### The biaxial strain in the (0001) plane at which GaIn5P6 (P3m1) reaches a chosen mean nearest-neighbour distance

The question is which biaxial strain in the (0001) plane gives GaIn5P6 (P3m1) a mean nearest-neighbour distance of 2.522 Å, to within 0.002 Å, and it is answered by PBEsol calculations in SIESTA. Calculations are available only at -2, -1, 0, +1 and +2 %, so the answer has to be chosen from among these settings.

The first run, at 0 %, gives 2.510 Å. The result up to now is too low. It is known that stretching a crystal usually moves its atoms apart, so the setting should be changed in that sense, and we therefore try +2 %, obtaining 2.534 Å.

Drawing a straight line through the last two results, we expect the target near +1.0 %. We therefore run at +1 %, the closest available setting, and obtain 2.523 Å. This is within the tolerance, so the search ends here after three runs.